### Finding the strain along [1-100] under uniaxial stress that gives BN (P6_3/mmc) the wanted band gap

Question: which strain along [1-100] under uniaxial stress brings the band gap of BN (P6_3/mmc) to 3.401 eV, within 0.010 eV? We use rev-vdW-DF2 calculations in Quantum ESPRESSO 7.5 to find out. The available settings are 0, +1.2, +2.4 and +3.6 %. No other values can be used.

We start at 0 %. The result is 3.538 eV. The first run used the setting at one end of the range, and its value is too high. Only settings on one side are left. The next run uses +2.4 %. It gives 3.422 eV.

Right direction, too small a step. We continue to +3.6 %. The result is 3.373 eV. Settings +2.4 % and +3.6 % sit next to each other. The target 3.401 eV falls between their results. Neither is close enough. The nearer one is +2.4 %, with 3.422 eV. Drawing a line between them, we reach the target at about +2.9 %.